The aim is to find, among 9 crystals of three elements, one with a mean nearest-neighbour distance of 2.09 Å, within 0.03 Å. Candidates are calculated one by one with PBEsol in the unnamed plane-wave code. Known mean atomic mass of the candidates:

```
candidate  structure  mean atomic mass (u)
AlMo3C2     P6_3/mmc                  56.5
PbSO4         Pmn2_1                  50.5
Si5SnC2           Cm                  35.4
Hf2InC      P6_3/mmc                 121.0
Al7AsP6           Cm                  32.1
YTaO4         P4/nbm                  55.6
HfSiO4          P2/c                  45.1
LaTiPt2      Heusler                 144.2
BaPd4O8         R-3m                  53.2
```

Earlier results for crystals of three elements suggest that a higher mean atomic mass usually comes with a larger mean nearest-neighbour distance. The search uses this.

The search starts with LaTiPt2, which gives 2.94 Å. Too high. Next comes AlMo3C2, with a lower mean atomic mass of 56.5 u. Result: 2.22 Å. A straight line through the last two results puts the target at a mean atomic mass of about 40.7 u. HfSiO4 comes nearest among those left, at 45.1 u, and gives 1.82 Å. A linear estimate from the last two results gives a mean atomic mass of about 52.8 u. The closest remaining candidate is BaPd4O8, with 53.2 u. It gives 2.09 Å. This crystal meets the target of 2.09 Å, and the search ends after four runs.